**A target volume per atom among crystals of space group R-3 that contain oxygen**

Aim: among 15 crystals of space group R-3 that contain oxygen, find one with a volume per atom of 11.7 Å³, within 0.2 Å³. Candidates are calculated one by one with rigid-ion Morse in LAMMPS.

Below are the candidates and their already known mean atomic mass.

| candidate | mean atomic mass (u) |
|---|---|
| Sc4Ti3O12 | 27.1 |
| ZnSiO3 | 28.3 |
| NiSnO3 | 45.1 |
| BaSnO3 | 60.8 |
| Li8GeO6 | 14.9 |
| CaGeO3 | 32.1 |
| TiMnO3 | 30.2 |
| SiGe3O8 | 31.2 |
| Ti3SiO8 | 25.0 |
| MnSiO3 | 26.2 |
| MgSiO3 | 20.1 |
| Ba2Zr2Ge3O12 | 45.6 |
| ZrNiO3 | 39.6 |
| BaTiO3 | 46.6 |
| ZnSnO3 | 46.4 |

For crystals of space group R-3 that contain oxygen, earlier results link a higher mean atomic mass with a larger volume per atom in most cases. That trend steers the choice of candidate.

Starting with Ba2Zr2Ge3O12, the result is 12.5 Å³. Too high. The next candidate should have a lower mean atomic mass, so ZrNiO3 (39.6 u) is tried. It gives 11.8 Å³. This is the crystal in question, and the search ends.